# Target mean nearest-neighbour distance of Cu6Au (R-3m) and the corresponding strain along [0001] under uniaxial stress

For Cu6Au (R-3m), the strain along [0001] under uniaxial stress that brings the mean nearest-neighbour distance to 2.501 Å within 0.001 Å was sought through calculations with PBEsol in Quantum ESPRESSO. Results can be obtained at -1.5, -1, -0.5 and 0 %, and at no other settings.

The search was begun at 0 %, where 2.513 Å was obtained. Because stretching a crystal usually moves its atoms apart, a value that is too high indicates on which side the next setting should lie. Accordingly, −1 % was tried, with a result of 2.504 Å. A linear estimate from the last two runs places the target near −1.33 %. The run was made at −1.5 %, the closest setting available, and gave 2.501 Å. With this, the target was reached to within the tolerance after three runs in total.

In the following table, each run is listed in the order of its execution.

```
strain (%)	mean nearest-neighbour distance (Å)
0	2.513
-1	2.504
-1.5	2.501
```